At what biaxial strain in the (110) plane does the minimum direct gap of SrWO4 (I4_1/a) reach 5.981 eV, to within 0.008 eV? We answer this with calculations using HSE06 in VASP. The choice is restricted to -3.6, -2.4, -1.2 and 0 %, since these are the only settings at which a run can be made.

Our first calculation is made at 0 %. It gives 6.087 eV. Starting at an end of the range gave a value that was too high. That leaves a single direction to search in, and the next choice is -1.2 %. It yields 6.043 eV. A straight line through the last two runs reaches the target at about -2.9 %. The nearest setting available is -2.4 %, which gives 5.986 eV. This is within the tolerance, and the search ends here after three runs.